## Cu6Pt (R-3m): density against pressure

Cu6Pt (R-3m): which pressure gives a density of 11.560 g/cm³, to within 0.030 g/cm³? Calculations with MEAM in LAMMPS 22 Jul 2025 should answer this. Only 0, 2.5, 5 and 10 GPa can be run, and nothing else is available.

At 5 GPa the result is 11.253 g/cm³. As the value is too low and pressure raises the density, the search moves to 10 GPa. This gives 11.543 g/cm³. This is close enough to 11.560 g/cm³, so the search ends here, after two runs.